Here there are 13 single layers, and the goal is the one whose electron affinity comes to 4.3 eV, within 0.1 eV. Each candidate is calculated separately with LDA, using GPAW 26.7.0. All crystal structures had been relaxed with rev-vdW-DF2 before these calculations were run. To start with, this is the band gap of each candidate from earlier calculations:

```
candidate,band gap (eV)
CrSiTe3,0.4
Sn2PbO3,2.6
GaSBr,1.3
PtS2,1.7
BN,4.5
Sn2SbS2I3,1.1
GeSiO3,4.2
InBr,2.4
GePbPBr,0.7
BAs,0.8
SnO,2.5
Ag2ReCl6,0.4
CrSBr,0.3
```

Earlier results for single layers show that a larger band gap mostly goes with a smaller electron affinity, and we use that to pick the next candidate.

The first candidate is InBr, with an electron affinity of 2.9 eV. The value is too low. The next choice is therefore Sn2SbS2I3, which has a smaller band gap of 1.1 eV, and its result is 4.4 eV. So the search stops here, since this crystal is the one we were after, found after two runs.